### Finding the strain along [001] under uniaxial stress that sets the mean nearest-neighbour distance of VRh3 (Cu3Au type)

At which strain along [001] under uniaxial stress does the mean nearest-neighbour distance of VRh3 (Cu3Au type) reach 2.688 Å, within 0.001 Å? MACE-MPA-0 calculations in MACE 0.3.16 are used to find out. Runs are available only at 0, +0.8, +1.6 and +2.4 %.

A first calculation at 0 % yields 2.701 Å. A run at one limit of the range gave a value that is too high. The search can only move inward from there. Next comes +1.6 %, with a result of 2.688 Å. The result matches the target of 2.688 Å within the tolerance, so the search stops after two runs.